For AlGaCO (P3m1), the question was at which pressure its density would equal 4.745 g/cm³, within 0.030 g/cm³. It was answered with PET-OMat-S calculations run in UPET 0.3.1. Only 0, 5, 10, 15 and 20 GPa were available as settings for the runs.

The first calculation was done at 0 GPa and gave 4.214 g/cm³.

The value so far was too low. Since pressure raises the density, the next run used 10 GPa, which gave 4.504 g/cm³.

From the last two runs, a linear estimate placed the target near 18.3 GPa. The closest setting that could be used was 20 GPa, where the value was 4.748 g/cm³.

That value was close enough to 4.745 g/cm³, and the search stopped there, having taken three runs.

Every run mentioned above appears in the table below, in the order it was made.

| pressure (GPa) | density (g/cm³) |
|---|---|
| 0 | 4.214 |
| 10 | 4.504 |
| 20 | 4.748 |